Among 11 crystals of four elements, we seek one with a formation energy of -2.804 eV/atom within 0.100 eV/atom. The formation energy is calculated for one candidate at a time with PBEsol in Quantum ESPRESSO.

The following table gives the volume per atom of the candidates, taken from previous calculations.

| candidate | volume per atom (Å³) |
|---|---|
| SrZnSbF (P4/nmm) | 21.08 |
| Y2GaInSe6 (P-6m2) | 26.88 |
| Si3GeSnC3 (R3m) | 13.84 |
| Sr2ZrSnO6 (C2/m) | 13.47 |
| ScInBiN3 (I4mm) | 13.70 |
| In4SbAs2P (Pmm2) | 28.96 |
| Ga3BiSbP (P3m1) | 26.64 |
| La3YSc4O12 (Im-3m) | 12.90 |
| ScZn2Al3O8 (R-3m) | 10.03 |
| La2ScAlO6 (Fm-3m) | 11.79 |
| SrCaTi2O6 (Imm2) | 11.45 |

The choice of the next candidate is informed by earlier results for crystals of four elements, in which the formation energy tends to be higher where the volume per atom is larger. The search starts with SrCaTi2O6, which gives -3.263 eV/atom. With the result too low, Sr2ZrSnO6 is selected for its larger volume per atom (13.47 Å³). Its calculated value is -2.880 eV/atom. Accordingly, this is the crystal in question, and the search ends here.